For K2LuAgCl6 (Fm-3m), we look for the pressure that brings the band gap to 3.51 eV, within 0.01 eV. Each run uses PBE in the unnamed plane-wave code. The runs are limited to 0, 1, 2 and 4 GPa, and nothing in between.

The first run, at 0 GPa, gives 3.38 eV.
Starting at an end of the range, we get a value that is too low. That leaves one direction to search in. 2 GPa comes next and gives 3.47 eV.
Good direction, too short a step. We go further, to 4 GPa, and get 3.53 eV.
Between 2 GPa and 4 GPa there is no other setting, and the target of 3.51 eV lies between their results. Neither is within the tolerance, so we report the closer one, 4 GPa, with 3.53 eV. Linear interpolation puts the target at about 3.3 GPa.

Here are all the runs we just went through, in the order we made them.

| pressure (GPa) | band gap (eV) |
|---|---|
| 0 | 3.38 |
| 2 | 3.47 |
| 4 | 3.53 |